We look for a crystal among 13 crystals with the rock-salt structure whose lattice parameter a is 5.346 Å, to within 0.070 Å. Candidates are calculated one by one with r2SCAN in VASP.

The table below gives the mean atomic mass of every candidate, which is known beforehand.

```
candidate  mean atomic mass (u)
GeS                        52.3
CeN                        77.1
SnP                        74.8
AuF                       108.0
CsI                       129.9
BaSe                      108.2
TlCl                      119.9
GdS                        94.7
GaP                        50.3
EuTe                      139.8
BaO                        76.7
BaS                        84.7
ErAs                      121.1
```

Among crystals with the rock-salt structure, a higher mean atomic mass has mostly gone with a larger lattice parameter a in earlier results. We use this to pick the next candidate. The first candidate is BaS, whose lattice parameter a comes out at 6.451 Å. The value is too high, which points to a lower mean atomic mass. The next choice, GaP at 50.3 u, yields 5.117 Å. A straight line through the last two results puts the target at a mean atomic mass of about 56.2 u. Of the remaining candidates, GeS comes nearest (52.3 u), and it gives 5.393 Å. This crystal meets the target of 5.346 Å, and the search stops after three runs.